At which biaxial strain in the (001) plane does the minimum direct gap of SiGe5N8 (Pm) come to 2.52 eV, within 0.02 eV? This is determined with rSCAN in VASP. Relaxation of the structures had been carried out beforehand with PBE. No settings other than 0, +1, +2 and +3 % were considered in the runs.

At +3 %, the first run yields 2.24 eV. Since the value at the extreme setting was already too low, the search is limited to the settings on one side. +2 % is tried next and gives 2.39 eV. From the last two runs, a straight line suggests about +1.1 %. The closest setting available is +1 %, which yields 2.52 eV. This is within the tolerance, and the search is ended.

The runs are summarised in the following table, in the order in which they were carried out.

| strain (%) | minimum direct gap (eV) |
|---|---|
| 3 | 2.24 |
| 2 | 2.39 |
| 1 | 2.52 |